Locating a crystal of specified band gap among crystals that contain aluminium

The 12 crystals that contain aluminium considered here are calculated one at a time with LDA in CP2K, until one gives a band gap of 0.46 eV within 0.05 eV.

The table below lists the formation energy for each candidate, taken from earlier calculations.

```
candidate         structure  formation energy (eV/atom)
AlGaAg2S4               I-4                     −0.7469
Al8Se7S                P3m1                     −0.7454
Al3BiO6                  R3                     −2.7029
AlB7PN7                Imm2                     −0.5505
Al2NCl               Pmn2_1                     −1.0742
Al2Ga2SbAs3            Cmm2                     −0.3247
Al2Mo          antifluorite                      0.4798
AlGaIn2As3P              Cm                     −0.3049
AlGa2In2As3P2            Cm                     −0.3232
AlIn2Bi3               P3m1                      0.0175
Al2GaSb2P              P3m1                     −0.2592
Sc2AlGaAs4             Amm2                     −0.5532
```

Within crystals that contain aluminium, earlier work shows that a smaller band gap is mostly found together with a higher formation energy, and candidates are chosen accordingly.

Al2NCl is taken first. Its band gap is 0.82 eV. The value lies above the target, so Al8Se7S, whose formation energy of −0.7454 eV/atom is higher, is calculated next, giving 1.06 eV. The value for Al8Se7S departs from the target rather than approaching it, so the formation energy is only a partial guide. With the result above the target, Al2GaSb2P follows, having a formation energy of −0.2592 eV/atom, which is higher. Its result is 0.18 eV. From the last two results, a linear estimate suggests a formation energy of about −0.4139 eV/atom. The remaining candidate nearest to this is Al2Ga2SbAs3 (−0.3247 eV/atom), giving 0.48 eV. This crystal meets the target within the tolerance and is the one sought, found after four runs.